The aim is to find the pressure at which the volume per atom of ZrHfGa2P4F2 (Imm2) reaches 18.70 Å³ within 0.20 Å³. Each run uses PBEsol in the unnamed plane-wave code. Only the settings 0, 2, 4, 6 and 8 GPa are available for calculation.

At 2 GPa, the first run yields 18.37 Å³. The search has so far given a value that is too low. We used the fact that pressure lowers the volume per atom to choose the next setting. That setting is 0 GPa. The result is 18.79 Å³. The deviation from 18.70 Å³ is within the tolerance. In total, the search took two runs. Exactly 18.70 Å³ corresponds to about 0.43 GPa when interpolated between the runs.